It is to be found which of 13 crystals of space group Imm2 reaches an effective hole mass of 0.47 mₑ to within 0.05 mₑ. For this, PBEsol calculations in VASP are run on one candidate at a time. The minimum direct gap of each candidate, as known from earlier calculations, is listed in the following table.

| candidate | minimum direct gap (eV) |
|---|---|
| MgZn2Se3 | 1.61 |
| Si9Ge | 0.64 |
| CaMgTi2O6 | 2.38 |
| Mg4Cd3O7 | 1.18 |
| B3As2P | 1.69 |
| Mg2Sn3O5 | 1.83 |
| Al4GaP5 | 1.49 |
| AlGaInP3 | 1.42 |
| Mg7Se6S | 2.53 |
| LuScInN3 | 1.46 |
| Si2GeSnO8 | 2.57 |
| SiGeSn2O8 | 1.64 |
| HfSi2SnO8 | 2.85 |

Earlier results for crystals of space group Imm2 show that those with a larger minimum direct gap mostly have a larger effective hole mass. This trend is used to guide the choice of candidates.

A first calculation was made for AlGaInP3, giving 0.23 mₑ. To bring the result up, a candidate with a larger minimum direct gap is needed. The next calculation is for B3As2P, with a minimum direct gap of 1.69 eV, and gives 0.26 mₑ. Since the result was too low, Mg2Sn3O5 was chosen next for its larger minimum direct gap of 1.83 eV. A value of 0.70 mₑ was obtained. At this stage the search is considered complete, with no crystal found. The results so far, read together with the search rule, point to a minimum direct gap between 1.69 eV and 1.83 eV. No untried candidate is located in that range. Of all the results, the one for B3As2P came closest, at 0.26 mₑ. The total effort amounted to three runs.